**The lattice parameter a of In2AsP (P-4m2) as a function of share of In replaced by Ga**

The question is at which share of In replaced by Ga the lattice parameter a of In2AsP (P-4m2) reaches 4.246 Å, within 0.020 Å. Calculations with PBE+D4 in VASP 6.6.1 answer it. Calculations are available only at 0, 25, 50, 75 and 100 %, so the answer must be chosen from these settings.

The first run, at 50 %, gives 4.088 Å.

The result lies below the target, but one run cannot tell which way the setting should move. A run at 25 % gives 4.161 Å.

A further step in the same direction, to 0 %, gives 4.241 Å, the last one having fallen short of the target.

With this result inside the tolerance, the search stops.